We seek the biaxial strain in the (0001) plane at which HfSiC2 (R3m) has a minimum direct gap of 1.208 eV. A deviation of 0.007 eV is accepted. The minimum direct gap is calculated with PBE, using GPAW. A prior relaxation with PBEsol provided the crystal structures. Calculations are available only at the following settings: -2, -1, 0, +1 and +2 %.

A first calculation at 0 % yields 1.259 eV. The result lies too high. A single run cannot tell us the direction. A second run at +1 % gives 1.300 eV. Drawing a straight line through the last two points, we expect the target near -1.2 %. The run at -1 %, the nearest setting, gives 1.221 eV. The direction was correct, yet the target was not reached. We continue to -2 %. The result is 1.185 eV. No available setting meets the target. The results for -2 % and -1 % enclose 1.208 eV, yet both fall outside the tolerance. Of these, -1 % comes nearest, with 1.221 eV. Linear interpolation places the target at about -1.4 %.